This search asks which of 9 oxygen-doped crystals has a substitution energy of −2.7 eV, within 0.1 eV. We calculate the substitution energy with PBE in VASP, one candidate at a time.

The table below shows the distance to the site's neighbours of each candidate, as found in earlier calculations.

```
candidate	crystal structure	defect	mean distance to neighbours (Å)
ScZr3N4	Pm-3m	O-doped, cell of 32 atoms	2.353
Ti2NCl	P-6m2	O-doped, cell of 36 atoms	2.209
HfTiN	Cmmm	O-doped, cell of 24 atoms	2.213
YAlInN3	P3m1	O-doped, cell of 24 atoms	2.340
Si3C	P-4m2	O-doped, cell of 32 atoms	2.312
Nb2W3C2N3	P-6m2	O-doped, cell of 40 atoms	2.261
Sc5InN6	P2/m	O-doped, cell of 24 atoms	2.307
GaAlN2	P-4m2	O-doped, cell of 32 atoms	2.015
Al6C3N2	R-3m	O-doped, cell of 33 atoms	2.064
```

Earlier results for oxygen-doped crystals show that those with a larger distance to the site's neighbours mostly have a lower substitution energy. This guides the choice among the candidates.

1. We start with O-doped Al6C3N2, whose substitution energy comes out as −1.3 eV.
2. Too high, so we choose O-doped Sc5InN6, whose distance to the site's neighbours is larger at 2.307 Å. Its result is −2.7 eV.

That matches the target of −2.7 eV within the tolerance, and the search ends after two runs.